The aim is to find, among 14 point defects in crystals that contain zirconium, one whose change in volume per atom is 1.3 % within 0.1 %. Candidates are done one at a time, with rev-vdW-DF2 in VASP.

Earlier calculations provide the distance to the site's neighbours of every candidate. The table shows them.

```
candidate,crystal structure,defect,mean distance to neighbours (Å)
ZrWTe2Se2,P3m1,"Ga-doped, cell of 24 atoms",2.7665
ZrSe2,CdI2 type,"Cu-doped, cell of 27 atoms",2.6222
ZrHfS4,P-3m1,"Cl-doped, cell of 24 atoms",2.6714
ZrHf3Se8,P2/m,"As-doped, cell of 24 atoms",2.6590
Zr2TiVS8,P-3m1,"Cl-doped, cell of 36 atoms",2.6309
ZrHf2Te2Se4,P3m1,"I-doped, cell of 36 atoms",2.9659
ZrSnSe3S,P3m1,"Sb-doped, cell of 24 atoms",2.7644
ZrSnSe2S2,P3m1,"As-doped, cell of 24 atoms",2.6933
ZrVSe2S2,P-3m1,"P-doped, cell of 24 atoms",2.5789
Zr2TiSe6,C2/m,"Ta-doped, cell of 27 atoms",2.6060
ZrTeSe,P-6m2,12.5% Sb,3.0424
ZrMoTe2Se2,P3m1,"As-doped, cell of 24 atoms",2.6203
ZrTiSeS3,P3m1,"Bi-doped, cell of 24 atoms",3.1057
ZrHf2Se3S3,P3m1,"Br-doped, cell of 36 atoms",2.7955
```

Among point defects in crystals that contain zirconium, those with a larger distance to the site's neighbours mostly have a larger change in volume per atom. Earlier results show this. The search uses it. The first calculation, for Cl-doped ZrHfS4, gives −0.2 %. The value is too low. So the next pick is Br-doped ZrHf2Se3S3, whose distance to the site's neighbours is larger, at 2.7955 Å. It gives 0.7 %. The result is below the target, so a crystal with a larger distance to the site's neighbours comes next. This is I-doped ZrHf2Te2Se4, with 2.9659 Å. Its result is 1.3 %. This crystal matches the target. The search ends after three runs.